The share of Pt replaced by Sn at which PtSe2 (CdI2 type) reaches a chosen density

We look for the share of Pt replaced by Sn that brings the density of PtSe2 (CdI2 type) to 9.909 g/cm³, allowing a deviation of 0.200 g/cm³. Each run uses PBE+D3(BJ) in VASP 6.6.1. We are restricted to runs at 0, 33.3, 66.7 and 100 %.

Starting at 66.7 %, we obtain 7.051 g/cm³.

The value lies below the target, but from one run we cannot tell which way to move. A run at 100 % gives 5.987 g/cm³.

Since the result moved away from the target, the next setting is 0 %, in the opposite direction. It gives 9.861 g/cm³.

This meets the target of 9.909 g/cm³ within the tolerance, and the search ends.

Here are all the runs in the sequence in which they were done.

<table>
<tr><th>share replaced (%)</th><th>density (g/cm³)</th></tr>
<tr><td>66.7</td><td>7.051</td></tr>
<tr><td>100</td><td>5.987</td></tr>
<tr><td>0</td><td>9.861</td></tr>
</table>